For Li3PO4 (Pnma), we want a volume per atom of 10.051 Å³ (within 0.020 Å³) and ask which biaxial strain in the (010) plane gives it. Calculations with PBEsol in the unnamed plane-wave code were used to find out. Our choice was restricted to the settings we could actually run, which were 0, +1, +2 and +3 %.

At 0 %, the result is 9.826 Å³.

So far the value is too low. We know that stretching a crystal usually gives it more volume, so the next step was +2 %, which gave 10.055 Å³. That lies within the tolerance of the target, so no more runs are needed.